## Selection of a crystal with a target effective hole mass from crystals of three elements

Among 10 crystals of three elements, the one with an effective hole mass of 0.33 mₑ, within 0.04 mₑ, is sought. The effective hole mass is calculated with PBEsol+D3(BJ) in GPAW for one candidate at a time.

Earlier calculations provide the minimum direct gap for each candidate. These values are collected below.

```
candidate	minimum direct gap (eV)
Al3AsP2 (P3m1)	2.385
ZnHgS2 (R3m)	0.443
GaInS2 (R3m)	0.968
InHF2 (P4/mmm)	2.223
LiICl2 (R-3m)	1.877
Cs2BrCl (P4/mmm)	4.728
Al2SeS (P6_3mc)	2.187
GaInS2 (P-6m2)	0.987
Na3ClO (Pm-3m)	2.222
MgSiP2 (I-42d)	1.026
```

Among crystals of three elements, earlier results show that the effective hole mass is mostly larger where the minimum direct gap is larger. The candidates are chosen with this in mind. As the first candidate, InHF2 is calculated, and its effective hole mass comes out as 0.56 mₑ. A smaller minimum direct gap is sought in the next candidate because the last result lies above the target. This leads to LiICl2, with 1.877 eV, which gives 1.18 mₑ. The result for LiICl2 moved away from the target, contrary to the rule of thumb, which shows that the minimum direct gap is not the only factor. The search is continued. A smaller minimum direct gap is sought in the next candidate because the last result lies above the target. This leads to ZnHgS2, with 0.443 eV, which gives 0.18 mₑ. Drawing a straight line through the last two points, the target should sit near a minimum direct gap of 0.658 eV. GaInS2 (R3m) is nearest among those left, with 0.968 eV, and comes out at 0.27 mₑ. From the last two results, a linear estimate points to a minimum direct gap of roughly 1.318 eV. Among those left, MgSiP2 is closest with 1.026 eV. It returns 0.34 mₑ. This crystal is therefore accepted as the one looked for, and the search is concluded.